**Selection by band gap among crystals of space group P6_3/m**

Among 13 crystals of space group P6_3/m, a crystal with a band gap of 4.061 eV is sought, within a tolerance of 0.200 eV. Each candidate is calculated in turn, with r2SCAN in VASP 6.6.1. The structures used here are those obtained from a relaxation with PBE. The following table gives the known mean atomic mass of each candidate.

| candidate | mean atomic mass (u) |
|---|---|
| Si3P4 | 29.74 |
| YH3O3 | 19.99 |
| Nb3Te4 | 112.73 |
| Ge3P4 | 48.83 |
| LaH3O3 | 27.13 |
| GdH3O3 | 29.75 |
| Si3N4 | 20.04 |
| LaCl3 | 61.31 |
| LaBr3 | 94.66 |
| TlFe3Te3 | 107.82 |
| TlFe3Se3 | 86.98 |
| Sr3CrN3 | 50.98 |
| PrH3O3 | 27.42 |

Among crystals of space group P6_3/m, a higher mean atomic mass has in earlier results mostly gone with a smaller band gap, and the selection is made accordingly.

The first calculation, for PrH3O3, yielded 1.087 eV. The value lies below the target. The next calculation was for YH3O3, which has a lower mean atomic mass (19.99 u), and the result was 4.310 eV. The straight line through the two latest results met the target at a mean atomic mass of about 20.56 u, and Si3N4, at 20.04 u, was the nearest candidate left. It gave 4.902 eV. The rule of thumb did not hold for Si3N4, whose result lies further from the target. The mean atomic mass alone is not decisive, so the search proceeds. As the value is too high, the search moved to a higher mean atomic mass, choosing LaH3O3 (27.13 u). The calculation gave 4.168 eV. The result for LaH3O3, 4.168 eV, meets the target. It was found after four runs.